## Tuning the density of Be (hcp) by biaxial strain in the (10-10) plane

The aim is to find the biaxial strain in the (10-10) plane at which the density of Be (hcp) reaches 1.94 g/cm³, within 0.01 g/cm³. This is determined from PBE calculations in VASP 6.6.1. Only the following settings can be computed: -1.5, -0.75, 0, +0.75 and +1.5 %.

The initial run is at 0 %. It gives 1.89 g/cm³. The value so far is too low. Since stretching a crystal usually lowers its density, the next setting is -1.5 %, which gives 1.94 g/cm³. This is within the tolerance, and the search ends here.